**Finding the biaxial strain in the (001) plane that gives HfO2 (P2_1/c) a chosen density**

At which biaxial strain in the (001) plane does the density of HfO2 (P2_1/c) equal 10.45 g/cm³, within 0.02 g/cm³? Calculations with PBEsol in VASP 6.6.1 settle it. The search is limited to -1.2, 0, +1.2 and +2.4 %. Runs cannot be made at any other setting.

A first calculation at +2.4 % gives 10.05 g/cm³. The value so far is too low. It is known that stretching a crystal usually lowers its density. The next setting is therefore +1.2 %. It gives 10.19 g/cm³. The last two runs define a straight line. It meets the target near -1.0 %. The run is made at -1.2 %, the nearest setting, and gives 10.46 g/cm³. The result meets the target of 10.45 g/cm³ within the tolerance. The search stops after three runs.

The following table gathers every run from the text. Each appears in the order it was made.

\begin{tabular}{lr}
\hline
strain (\%) & density (g/cm³) \\
\hline
2.4 & 10.05 \\
1.2 & 10.19 \\
-1.2 & 10.46 \\
\hline
\end{tabular}